Goal: a density of 7.54 g/cm³ for Zn (hcp), within 0.01 g/cm³, by choosing the strain along [0001] under uniaxial stress. Method: r2SCAN, run in the unnamed code. Only the settings -2, -1, 0, +1 and +2 % are open to us.

At +2 %, the first run yields 7.44 g/cm³. At this point the value is too low. A known fact helps here: stretching a crystal usually lowers its density. It points the search toward +1 %. The value for +1 % is 7.50 g/cm³. A linear estimate from the last two runs points to about +0.3 %. The closest setting we can use is 0 %. The result there is 7.56 g/cm³. The target of 7.54 g/cm³ is bracketed by 0 % and +1 %. There is no setting between these two. Neither result is within the tolerance. We report 0 % as closest, with 7.56 g/cm³. A straight line between the two results hits the target at roughly +0.3 %.